Using r2SCAN in VASP 6.6.1, we look for the biaxial strain in the (0001) plane that brings the minimum direct gap of SnSb2Te4 (R-3m) to 0.45 eV, allowing a tolerance of 0.01 eV. Before these calculations, the crystal structures had been relaxed with r2SCAN+rVV10. It should be kept in mind that the calculations were restricted to -2.4, -1.2, 0, +1.2 and +2.4 %.

At 0 %, the initial run returns 0.42 eV. That falls short of the target. To learn which way the value moves, a second run is made at -2.4 %, yielding 0.50 eV. The last two runs, joined by a straight line, point to roughly -0.9 %. At -1.2 %, the closest setting available, the value is 0.47 eV. Between the adjacent settings -1.2 % and 0 %, the results enclose the target of 0.45 eV, but each lies outside the tolerance, so no setting qualifies. The closest result, 0.47 eV, comes from -1.2 %. A linear estimate puts the crossing at about -0.7 %.